Substitution energy among point defects in crystals that contain silicon

We calculate the substitution energy of 11 point defects in crystals that contain silicon one after the other with PET-OMat-S in UPET 0.3.1, until a value lies within 0.07 eV of 0.79 eV.

Earlier calculations already provide the change in volume per atom for each candidate. These values are:

\begin{tabular}{lrrr}
\hline
candidate & crystal structure & defect & change in volume (\%) \\
\hline
Si2Ge3Sn & C222 & B-doped, cell of 24 atoms & -3.6 \\
Si2Ge2SnC & P3m1 & Bi-doped, cell of 24 atoms & 2.2 \\
NbSi2C3 & P3m1 & N-doped, cell of 24 atoms & -1.0 \\
Si3Sn & P-4m2 & As-doped, cell of 32 atoms & 0.5 \\
Si5Ge & P-3m1 & Bi-doped, cell of 48 atoms & 1.4 \\
ZrCoNiSi2 & I-4m2 & Hf-doped, cell of 25 atoms & -0.3 \\
SiGe2C & P3m1 & P-doped, cell of 36 atoms & 0.0 \\
W3MoSi8 & Pmmm & Ge-doped, cell of 24 atoms & 0.8 \\
Si & diamond & Al-doped, cell of 54 atoms & 0.7 \\
HfTiSi3Ge & Cm & Mg-doped, cell of 24 atoms & 1.9 \\
TiSi4C5 & R3m & P-doped, cell of 40 atoms & -0.6 \\
\hline
\end{tabular}

For point defects in crystals that contain silicon, earlier results indicate that the substitution energy is mostly higher where the change in volume per atom is larger. The choice of candidates follows this trend.

Candidate 1, Hf-doped ZrCoNiSi2, yields 0.28 eV. Too low. Next is As-doped Si3Sn, whose change in volume per atom is larger at 0.5 %. Result: 0.04 eV. The result for As-doped Si3Sn moved away from the target, against the rule of thumb, so the change in volume per atom is not all that counts. The search continues. Since the value is below the target, the next candidate has a larger change in volume per atom: Bi-doped Si5Ge at 1.4 %, giving 1.64 eV. A linear estimate from the last two results points to a change in volume per atom near 0.9 %. The closest remaining candidate is Ge-doped W3MoSi8, at 0.8 %, with 0.75 eV. This crystal fits the requirement within the tolerance, which completes the search after four runs.